The question is which of 10 crystals that contain niobium reaches an elastic constant C44 of 83.62 GPa, within 6.00 GPa. We answer it by calculating one candidate after the other with PET-MAD-S 1.6 in UPET 0.3.1.

The formation energy of each candidate is known from earlier calculations and is listed below.

```
candidate	formation energy (eV/atom)
TiNbN2 (P4/nmm)	-1.577
TiTa2NbC4 (R3m)	-0.826
NbAlC (R3m)	-0.301
NbN (WC type)	-1.367
TaNb2N3 (R32)	-1.371
Nb2CuAg (P4mm)	0.162
Nb4Cu3 (P6/mmm)	0.032
Ta2NbSiC4 (P3m1)	-0.108
NbC (NiAs type)	-0.619
TiNbRu2 (P4/mmm)	-0.547
```

We let earlier results for crystals that contain niobium guide the choice. In those, a higher formation energy mostly came with a lower elastic constant C44. First we calculate TaNb2N3 and find 209.61 GPa. The result is above the target. We therefore try Ta2NbSiC4, with a higher formation energy of -0.108 eV/atom, and obtain 83.25 GPa. This crystal meets the requirement, which completes the search.